Out of 12 crystals of three elements, which one has an effective hole mass of 0.549 mₑ within 0.050 mₑ? Candidates are calculated one at a time with GLLB-SC in GPAW to answer this. The crystal structures were relaxed beforehand with HSE06. For each candidate, the band gap is known from previous calculations and is shown below.

```
candidate          band gap (eV)
ScCuSe2 (R-3m)               2.3
CdSiSb2 (I-42d)              0.6
Si3GeC2 (Cmc2_1)             2.0
CdSiAs2 (I-42d)              1.3
AgGaS2 (P3m1)                1.8
Si3Sn3N8 (Imm2)              3.2
Ba3Se2S (Immm)               4.1
ZnSnP2 (I-42d)               1.6
ScCuS2 (R-3m)                2.9
Ca2SiO4 (I4/mmm)             8.1
HfSiO4 (I4_1/amd)            8.8
CdSiP2 (I-42d)               2.4
```

Among crystals of three elements, earlier results indicate that a larger band gap usually goes with a larger effective hole mass. That trend is used to guide the search.

The first candidate is Si3GeC2, and its effective hole mass comes out at 0.663 mₑ. That is too high, so the next candidate should have a band gap that is smaller: ZnSnP2, with 1.6 eV. It gives 0.190 mₑ. The result is too low, so a crystal whose band gap is larger comes next. That is AgGaS2 (1.8 eV), which gives 0.593 mₑ. Since this meets the target value 0.549 mₑ, the search is finished.